To determine the biaxial strain in the (100) plane that gives Si3GeO8 (C2) a volume per atom of 14.01 Å³ (within 0.04 Å³), I performed calculations with rigid-ion Morse in LAMMPS. Calculations are available only at the following settings: -2.4, -1.6, -0.8 and 0 %.

At 0 %, the starting point, the result is 14.49 Å³.

The value so far is too high. Since stretching a crystal usually gives it more volume, I move to −1.6 %, which gives 14.01 Å³. That is close enough to 14.01 Å³, and the search is complete.